Our aim is a crystal with a defect formation energy of 2.3 eV, within 0.2 eV, among 15 point defects in crystals that contain sodium. We calculate candidates one after the other with SevenNet-0 in SevenNet 0.13.0.

Earlier calculations give the outward shift of the neighbours for each candidate, as the table lists.

| candidate | crystal structure | defect | mean outward shift of neighbours (Å) |
|---|---|---|---|
| NaAlSi | P4/nmm | Na-on-Al antisite, cell of 24 atoms | 0.20 |
| Na3In2Ag | Fd-3m | Ag vacancy, cell of 23 atoms | −0.01 |
| NaSb | P2_1/c | Na-on-Sb antisite (site 2 of 2), cell of 32 atoms | 0.14 |
| NaCd3 | Fm-3m | Na vacancy, cell of 31 atoms | −0.38 |
| NaCuO2 | Cmcm | O vacancy, cell of 31 atoms | 0.00 |
| NaCrSe2 | R-3m | Cr vacancy, cell of 27 atoms | 0.15 |
| Ba2NaCu2AgO4 | P-1 | Ba vacancy, cell of 29 atoms | 0.32 |
| Na3CaLuSe4 | P-43m | Na-on-Ca antisite, cell of 36 atoms | −0.01 |
| NaCrSeS | R3m | S vacancy, cell of 27 atoms | 0.26 |
| Na3As | P6_3/mmc | Na-on-As antisite, cell of 24 atoms | 0.17 |
| Na2Mn2SbAs | P4mm | Sb vacancy, cell of 23 atoms | −0.07 |
| Ba3Na2SrLi2H12 | P-4m2 | Li-on-Na antisite, cell of 40 atoms | −0.12 |
| NaRhO2 | R-3m | Na vacancy, cell of 27 atoms | 0.06 |
| Na6CuAuO4 | Cmmm | Na vacancy (site 3 of 4), cell of 47 atoms | 0.15 |
| Na2NbBiO6 | R3 | Na vacancy (site 1 of 2), cell of 29 atoms | 0.09 |

Among point defects in crystals that contain sodium, a larger outward shift of the neighbours mostly goes with a higher defect formation energy, according to earlier results. The search uses this to pick candidates.

1. The search begins with the Na vacancy in Na6CuAuO4. Its defect formation energy is 1.9 eV.
2. Too low. We therefore turn to the Na-on-Al antisite in NaAlSi, whose outward shift of the neighbours is larger at 0.20 Å, and obtain 1.3 eV.
3. The Na-on-Al antisite in NaAlSi does not follow the rule of thumb: its result moves away from the target. Other factors besides outward shift of the neighbours play a part, and we keep searching. To bring the value up, we take the Ba vacancy in Ba2NaCu2AgO4, a crystal with a larger outward shift of the neighbours of 0.32 Å. The result is 4.3 eV.
4. A linear estimate from the last two results suggests an outward shift of the neighbours of roughly 0.24 Å. The closest remaining candidate is the S vacancy in NaCrSeS, with 0.26 Å, whose calculation yielded 2.3 eV.

The S vacancy in NaCrSeS meets the target with 2.3 eV, after four runs.